# Finding the biaxial strain in the (001) plane that gives FeTe (Cmme) the wanted maximum atomic spin moment

Which biaxial strain in the (001) plane gives FeTe (Cmme) a maximum atomic spin moment of 1.832 μB, within 0.008 μB? Calculations with rev-vdW-DF2 in VASP will tell us. Our options for the calculation are -2.4, -1.2, 0, +1.2 and +2.4 %. Any answer has to be one of these.

The first run, at 0 %, gives 1.785 μB. The result is too low. To find out which way to go, we need a second point, taken at −1.2 %, and it comes out at 1.755 μB. If the change were linear, the target would be at about +1.9 %. Nearest to that is +2.4 %, and the run there gives 1.893 μB. A straight line through the last two runs hits the target at about +0.8 %. The nearest available setting is +1.2 %, and there we get 1.828 μB. Here the result is inside the tolerance, and the search is done after four runs.